The task is to determine the biaxial strain in the (0001) plane at which the density of RhRu3 (P-6m2) reaches 12.264 g/cm³, within 0.010 g/cm³. This is addressed by calculations with PBE in VASP. Calculations are available only at the following settings: -1.5, -1, -0.5 and 0 %.

A first calculation at 0 % yields 12.185 g/cm³.

At this stage the result is too low. It is known that stretching a crystal usually lowers its density. The search therefore moves to -1 %, where the value is 12.356 g/cm³.

From a straight line through the previous two points, the target should be reached at roughly -0.46 %. The next run, at -0.5 %, gives 12.270 g/cm³.

The result agrees with the target of 12.264 g/cm³ within the tolerance, so no further runs are needed.